Our task is to find the biaxial strain in the (100) plane at which Sr2RuSnO6 (I4/m) has an in-plane stress of 2.01 GPa, within 0.40 GPa. We shall do this by running MACE-MPA-0 calculations in MACE 0.3.16. Runs are possible at -1.6, -0.8, +0.8 and +1.6 %, and at no other settings in between or beyond these.

We begin at -1.6 %, which gives -4.01 GPa.

With the value currently too low, we can use the fact that more stretching needs more tensile stress. This points us to +0.8 %, which gives 1.83 GPa.

This lies within the tolerance, so the search is finished after two runs.